For GaAlP2 (P-4m2), runs with PBE in the unnamed plane-wave code search for the share of P replaced by As that brings the mean nearest-neighbour distance to 2.4186 Å, within 0.0030 Å. At settings other than 0, 25, 50, 75 and 100 %, no runs can be done.

At 75 %, the first run gives 2.4280 Å. Since the value is too high and a single run cannot tell the direction, 25 % is tried next, giving 2.3946 Å. From the last two results, a straight line suggests roughly 61 %. The nearest choice is 50 %, which gives 2.4114 Å. No setting meets the tolerance. The neighbouring settings 50 % and 75 % bracket the target of 2.4186 Å, but neither result lies close enough. Closest is 50 %, at 2.4114 Å. A straight line between the two results reaches the target at about 61 %.